The maximum zone-centre phonon frequency without LO shift of crystals of space group P-4m2 and a search for a target value

The task is to find, among 11 crystals of space group P-4m2, a crystal with a maximum zone-centre phonon frequency without LO shift of 370 cm⁻¹. The tolerance is 6 cm⁻¹. The calculations use PBE in the unnamed code, one candidate at a time. We already have the bulk modulus of each candidate from earlier calculations. The values are as follows.

| candidate | bulk modulus (GPa) |
|---|---|
| InBSb2 | 55.1 |
| Ca2MgGe2Pb | 36.5 |
| In2AsP | 53.6 |
| La2FeCoSi2 | 56.1 |
| CdHgTeS | 41.6 |
| Al2SbAs | 56.9 |
| GaInAs2 | 53.7 |
| Ga6BiSb5 | 43.1 |
| TiAl2GaSb4 | 46.5 |
| AlGaBi2 | 37.0 |
| ZnHgTeS | 46.5 |

Earlier results for crystals of space group P-4m2 help here. In them, bulk modulus and maximum zone-centre phonon frequency without LO shift mostly increase together. The choice of candidate follows from this.

1. The search begins with GaInAs2, which gives 229 cm⁻¹.
2. The result is too low. The search moves to a higher bulk modulus. The next candidate is La2FeCoSi2, at 56.1 GPa. It yields 367 cm⁻¹.

The result lies within the tolerance. So this is the crystal sought.